Calculations with r2SCAN+rVV10 in the unnamed plane-wave code, one candidate at a time, are to find which of 11 crystals that contain oxygen has a volume per atom of 11.663 Å³ within 0.400 Å³.

The candidates and their known mean atomic mass are these:

| candidate | mean atomic mass (u) |
|---|---|
| SrPb3O4 (I4mm) | 96.7 |
| ScTi2BiO6 (R3) | 44.6 |
| NiO2 (rutile) | 30.2 |
| ZrWO5 (Amm2) | 50.7 |
| ZnSO4 (F-43m) | 26.9 |
| Lu2Sn2O7 (Fd-3m) | 63.6 |
| Mg2TaAlO6 (Fm-3m) | 35.3 |
| Ba2TaBiO6 (Amm2) | 76.1 |
| CaGeO3 (R-3) | 32.1 |
| HfTiO4 (C2/m) | 48.4 |
| BaSrCa2Sb2O (I4mm) | 80.7 |

In crystals that contain oxygen, as earlier results show, the volume per atom mostly rises with the mean atomic mass, being larger where the mean atomic mass is higher, and the choice follows this. First, SrPb3O4 is calculated, giving 19.158 Å³. Too high. Moving to a lower mean atomic mass, the next candidate is Ba2TaBiO6 (76.1 u), which gives 16.589 Å³. A straight line through the two latest results suggests a mean atomic mass near 36.6 u. The remaining crystal closest to it is Mg2TaAlO6 (35.3 u), with a result of 10.774 Å³. A linear estimate from the last two results places the target near a mean atomic mass of 41.5 u. The closest remaining candidate is ScTi2BiO6 (44.6 u), which gives 11.701 Å³. The crystal sought is thus found, its value meeting the target of 11.663 Å³ within the tolerance.